Target: a volume per atom of 20.103 Å³ for Cu2SnS3 (Cc), within 0.040 Å³, set by biaxial strain in the (001) plane. Runs use PBE in VASP. The choice of setting is restricted to -3, -2, -1 and 0 %.

First run: 0 %, with 20.610 Å³.

With the value too high and given that stretching a crystal usually gives it more volume, the next run uses -2 %. It gives 20.096 Å³.

This meets the target within the tolerance, and no further runs are needed.